The task was to find a crystal with an effective hole mass of 0.07 mₑ, within 0.01 mₑ, among 10 crystals of four elements. Calculations used PBE+D4 in CP2K, one crystal after another.

Each candidate had a band gap from previous calculations. These values are listed below.

```
candidate            band gap (eV)
ZnCd3Te2S2 (Cmm2)             0.50
Al4TeSe2S (P3m1)              0.64
SrZnPF (P4/nmm)               0.88
AlGa2InAs4 (P-4m2)            0.37
MgZn3CdTe5 (R3m)              0.92
Al5In2Sb5P2 (Cm)              0.41
AlGa2SbAs2 (I-4m2)            0.32
AlGaTeSe (P3m1)               0.51
Na4SrTe2F2 (P4/mmm)           0.57
ZnCd5Se3S3 (P3m1)             0.64
```

Earlier results for crystals of four elements showed a pattern. Those with a larger band gap mostly had a larger effective hole mass. This guided the choice.

We started with Al4TeSe2S. It gave 0.31 mₑ. Too high. The next candidate needed a smaller band gap. ZnCd3Te2S2 had 0.50 eV and gave 0.18 mₑ. We drew a straight line through the last two results. It reached the target at a band gap of about 0.38 eV. The closest remaining candidate was AlGa2InAs4 (0.37 eV). It gave 0.07 mₑ. The crystal matched the target. We stopped here.